**Searching films with (110) faces for a wanted surface energy**

Which of these 11 films with (110) faces has a surface energy of 2.585 J/m², within 0.100 J/m²? The surface energy is calculated with LDA in the unnamed code, one candidate at a time.

Earlier calculations have already provided the mean nearest-neighbour distance for all candidates. They are:

| candidate | crystal structure | film | mean nearest-neighbour distance (Å) |
|---|---|---|---|
| AlAgTe2(110) | I-42d | 11.0 Å | 2.6012 |
| PbTe(110) | rock salt | 13.5 Å | 3.0374 |
| InSb(110) | zinc blende | 9.1 Å | 2.7818 |
| TiO2(110) | rutile | 9.6 Å | 1.8659 |
| K3Sb(110) | Fm-3m | 17.4 Å | 3.4341 |
| Ta2Nb4C3(110) | C2/m | 5.9 Å | 2.0834 |
| Ti2Ag(110) | I4/mmm | 8.1 Å | 2.7119 |
| Fe3CoB2(110) | Fmm2 | 8.8 Å | 2.0333 |
| Pt2SiGe(110) | Pmc2_1 | 9.3 Å | 2.4217 |
| Ti2InAg(110) | P4mm | 9.3 Å | 2.6710 |
| Co2Ni2Pd(110) | I4mm | 7.1 Å | 2.3643 |

Earlier results for films with (110) faces show that those with a larger mean nearest-neighbour distance mostly have a lower surface energy. This helps decide which candidate to try next.

First up is InSb(110). Its surface energy comes out at 0.511 J/m². That is too low, so next comes a crystal with a smaller mean nearest-neighbour distance: Fe3CoB2(110), at 2.0333 Å. It gives 3.425 J/m². The last two results, joined by a straight line, point to a mean nearest-neighbour distance near 2.2491 Å. Of the remaining crystals, Co2Ni2Pd(110) fits best (2.3643 Å). Its result is 2.578 J/m². That fits, so the search stops with this crystal.